**Search over the strain along [001] under uniaxial stress for a specified mean nearest-neighbour distance in CaCdBr4 (P2/m)**

The aim here is to find the strain along [001] under uniaxial stress at which CaCdBr4 (P2/m) has a mean nearest-neighbour distance of 2.812 Å, within 0.001 Å, using PBE+D3(BJ) calculations in the unnamed code. The permitted settings are fixed at -3, -1.5, 0, +1.5 and +3 %, and no other values can be requested.

A first calculation at 0 % returns 2.823 Å. Because stretching a crystal usually moves its atoms apart and the current value is too high, the workflow selects -3 % as the next setting. It returns 2.812 Å. This meets the target of 2.812 Å within the tolerance, which concludes the search.